## Crystals of space group P6_3/mmc: locating a target maximum zone-centre phonon frequency without LO shift

This entry seeks, among 13 crystals of space group P6_3/mmc, one with a maximum zone-centre phonon frequency without LO shift of 280.13 cm⁻¹, within 20.00 cm⁻¹. The maximum zone-centre phonon frequency without LO shift is calculated for one candidate at a time with PET-MAD-S 1.6+D3(BJ) in UPET. Below, the mean nearest-neighbour distance of each candidate is given as found in earlier calculations.

\begin{tabular}{lr}
\hline
candidate & mean nearest-neighbour distance (Å) \\
\hline
GaS & 2.33 \\
InSe & 2.64 \\
CsHgSb & 3.21 \\
GaInSe3 & 2.59 \\
WS2 & 2.41 \\
InCuO2 & 1.91 \\
InTe & 2.82 \\
ScN & 2.13 \\
GaInTe3 & 2.83 \\
ZnMoN2 & 2.12 \\
NaHgSb & 3.01 \\
WSe2 & 2.53 \\
InS & 2.52 \\
\hline
\end{tabular}

Among crystals of space group P6_3/mmc, a larger mean nearest-neighbour distance has mostly gone with a lower maximum zone-centre phonon frequency without LO shift in earlier results, and the search uses this to choose.

WSe2 comes first. Its maximum zone-centre phonon frequency without LO shift is 312.88 cm⁻¹. Since the result exceeds the target, GaInSe3 follows, its mean nearest-neighbour distance being larger at 2.59 Å. The result is 270.86 cm⁻¹. This is the crystal the search was looking for, found after two runs.